The aim here is to find the biaxial strain in the (001) plane at which the volume per atom of NaCl (rock salt) reaches 22.13 Å³, within 0.05 Å³. This is done with calculations using optB88-vdW in VASP. Calculations can only be carried out at the following settings: -1.5, -0.75, 0, +0.75 and +1.5 %.

Starting at 0 %, the calculated value is 21.87 Å³. At this stage the value is too low. Since stretching a crystal usually gives it more volume, the search moved to +1.5 %, and the calculation there gave 22.42 Å³. Drawing a straight line through the last two results puts the target at about +0.71 %. The closest available setting is +0.75 %, and there the value is 22.14 Å³. The result is within the tolerance, so the search is complete after three runs.